Matching a required electron affinity within a set of films with (001) faces that contain fluorine

This record addresses the following question: which of 8 films with (001) faces that contain fluorine has an electron affinity of 3.67 eV, within 0.20 eV? The electron affinity is calculated for one candidate at a time with r2SCAN in the unnamed plane-wave code.

Each candidate's mean nearest-neighbour distance has already been calculated. The values are given in the table below.

```
candidate         crystal structure                     film  mean nearest-neighbour distance (Å)
NaMgF3(001)                    Pnma                   10.7 Å                                2.015
RbF(001)                  rock salt                    8.6 Å                                2.787
LiAgF4(001)                  P2_1/c                    8.1 Å                                1.846
Sr10N5Cl2F3(001)                  –  13 Å, Cl at the surface                                2.572
Sr10Br2N5F3(001)                  –  13 Å, Br at the surface                                2.585
SrGeF6(001)                   Fm-3m                   12.6 Å                                1.867
Sr2NF(001)                    Fd-3m                    5.3 Å                                2.483
LiCu2F5(001)                   Cmcm                   14.6 Å                                1.874
```

For films with (001) faces that contain fluorine, earlier results indicate that mean nearest-neighbour distance and electron affinity mostly move in opposite directions. Candidates with a larger mean nearest-neighbour distance are therefore expected to have a smaller electron affinity.

1. The search starts with LiAgF4(001), which gives 7.72 eV.
2. To bring the result down, a crystal with a larger mean nearest-neighbour distance is chosen, namely Sr2NF(001) at 2.483 Å, and it yields 1.47 eV.
3. This result is too low. A crystal with a smaller mean nearest-neighbour distance is therefore next. This is NaMgF3(001), with a mean nearest-neighbour distance of 2.015 Å. It gives 1.56 eV.
4. Since the result is below target, SrGeF6(001) is chosen for its smaller mean nearest-neighbour distance of 1.867 Å. It gives 2.38 eV.

The search ended without a match. Taken together, the results so far and the search rule place the wanted crystal at a mean nearest-neighbour distance between 1.846 Å and 1.867 Å, but none of the untried candidates falls in that range. The closest result was that of SrGeF6(001), at 2.38 eV.